Here we search 9 crystals of space group P4/mmm that contain ruthenium for one with a heat capacity at 300 K of 22.43 J/(K·mol of atoms), with a tolerance of 0.10 J/(K·mol of atoms). Each step is a PBEsol calculation in VASP for a single candidate.

From earlier calculations, we already know the mean nearest-neighbour distance of each candidate. They are listed here.

| candidate | mean nearest-neighbour distance (Å) |
|---|---|
| TaCo2Ru | 2.603 |
| TiRu2Si | 2.571 |
| IrRu | 2.684 |
| PtRu | 2.700 |
| PdRu | 2.671 |
| Al2CoRu | 2.505 |
| Ga2CoRu | 2.512 |
| Ti2RuMo | 2.661 |
| NiRu | 2.558 |

Earlier results tell us something helpful about crystals of space group P4/mmm that contain ruthenium: those with a larger mean nearest-neighbour distance mostly have a higher heat capacity at 300 K. We let this guide the search.

To begin, we take IrRu, which gives 24.59 J/(K·mol of atoms). To bring the value down toward the target, we try Ga2CoRu, with a smaller mean nearest-neighbour distance of 2.512 Å. The result is 24.32 J/(K·mol of atoms). We are above the target, so we go to Al2CoRu, whose mean nearest-neighbour distance of 2.505 Å is smaller. This gives 22.48 J/(K·mol of atoms). This is within the tolerance of the target, so this crystal is the one we were looking for.